This section asks one question. What share of Ge replaced by Sn gives SiGe (Pmma) a volume per atom of 24.808 Å³, within 0.200 Å³? Runs with GFN1-xTB in tblite 0.8.0 settle it. We can compute results at 0, 25, 50, 75 and 100 %, and at no other setting.

First, a run at 25 %. It gives 23.770 Å³. This value is too low. With only one run, the direction is open. A second run at 50 % gives 24.670 Å³. The value falls within the tolerance. The search took two runs in all.